The lattice parameter a of KScZr2O6 (Pmm2) should come to 3.3734 Å, within 0.0100 Å. The question is which pressure achieves this. Runs with PET-OMAD-S in UPET 0.3.1 are used to find out. Only 0, 3, 6 and 12 GPa can be used. Other settings are not available for runs.

At 0 GPa, the first calculation gives 3.5764 Å.

So far the result is too high. Since pressure usually shortens the lattice parameters, the search moves to 3 GPa. That run gives 3.5023 Å.

The last two runs define a straight line. It meets the target near 8.2 GPa. The run is made at 6 GPa, the nearest setting, and gives 3.4494 Å.

A straight line through the last two runs reaches the target at about 10.3 GPa. The nearest available setting is 12 GPa. It gives 3.3701 Å.

The result meets the target of 3.3734 Å within the tolerance. The search stops after four runs.